# Finding a crystal with a set formation energy among crystals of space group R3m

Which of 15 crystals of space group R3m has a formation energy of −0.393 eV/atom, within 0.030 eV/atom? The formation energy is calculated with PET-MAD-S 1.6+D3(BJ) in UPET 0.3.1, one candidate at a time. The mean atomic mass of each candidate is already known:

\begin{tabular}{lr}
\hline
candidate & mean atomic mass (u) \\
\hline
CdHg4S5 & 107.5 \\
WS2 & 82.7 \\
Al8As5P3 & 42.7 \\
Al3Ga2As5 & 59.5 \\
CdHg4Se5 & 131.0 \\
SiGeN2 & 32.2 \\
CdHg4Te5 & 155.3 \\
Ga2TeSe & 86.5 \\
Mg7Se3S4 & 38.2 \\
In5As3P2 & 86.1 \\
SiC & 20.0 \\
Zn3Be2SeS4 & 42.1 \\
MgZn4Se2S3 & 54.0 \\
SiGeSn2 & 84.5 \\
InAlN2 & 42.5 \\
\hline
\end{tabular}

Among crystals of space group R3m, a higher mean atomic mass has mostly gone with a higher formation energy in earlier results, and the search uses this.

Al8As5P3 comes first and gives −0.635 eV/atom. The value falls short of the target, so the next candidate has a higher mean atomic mass. MgZn4Se2S3, at 54.0 u, gives −1.093 eV/atom. MgZn4Se2S3 breaks the rule of thumb: its result lies further from the target, so more than the mean atomic mass plays a part. Since that is too low, CdHg4S5, with a higher mean atomic mass of 107.5 u, is next. Result: −0.385 eV/atom. This crystal matches the target value −0.393 eV/atom, so the search stops after three runs.